To find a crystal among 14 crystals that contain magnesium with an elastic constant C12 of 33.67 GPa to within 0.90 GPa, sequential PET-OMAD-S calculations were carried out in UPET.

The following table lists the candidates together with their mean nearest-neighbour distance, taken from earlier calculations.

```
candidate       structure  mean nearest-neighbour distance (Å)
MgPbTeSe              R3m                               2.9076
MgZn2         cubic Laves                               2.7109
MgSnAs2             I-42d                               2.6164
Mg2ZnCd3Se5S         P3m1                               2.5428
Ca2Mg4Bi3P           P3m1                               2.8564
MgCd2Te2S           I-4m2                               2.6677
Mg2Zn3CdSe5S         P3m1                               2.4779
Mg8Te3Se4S           R-3m                               2.7676
Mg2Sn            P6_3/mmc                               2.9592
La6MgZn            P4/mmm                               3.4349
MgSe                  R3m                               2.5693
LuMg6Hf             P-6m2                               3.1262
MgZnSi2O6              R3                               1.8179
Mg2HgS3              P3m1                               2.4605
```

Earlier results for crystals that contain magnesium showed that those with a larger mean nearest-neighbour distance mostly had a lower elastic constant C12. This trend guided the choice of candidates. We began with MgZn2, which gave 50.27 GPa. The result exceeded the target, so a candidate with a larger mean nearest-neighbour distance was calculated next. For MgPbTeSe, with 2.9076 Å, the result was 30.13 GPa. A straight line through the last two results placed the target at a mean nearest-neighbour distance of about 2.8730 Å. Of the remaining candidates, Ca2Mg4Bi3P came closest, with 2.8564 Å, and gave 28.03 GPa. The value for Ca2Mg4Bi3P did not follow the rule of thumb and lay further from the target. The mean nearest-neighbour distance alone thus did not decide the outcome, and the search proceeded. To raise the result, we selected Mg8Te3Se4S, whose mean nearest-neighbour distance of 2.7676 Å was smaller, and obtained 33.47 GPa. The search among crystals ended here, as this candidate matched the target within the tolerance.